## Data on SiO2 (P4_12_12): strain along [100] under uniaxial stress and the resulting effective hole mass

The aim is to find the strain along [100] under uniaxial stress at which the effective hole mass of SiO2 (P4_12_12) reaches 1.787 mₑ, to within 0.007 mₑ. The effective hole mass is calculated with PBEsol in VASP. Calculations are available only at the following settings: -1.2, 0, +1.2 and +2.4 %.

The search begins at +1.2 %, which gives 1.739 mₑ. That falls short of the target, but one point alone does not indicate which way to go. A second run at 0 % gives 1.787 mₑ. As this falls within the tolerance, the search is complete.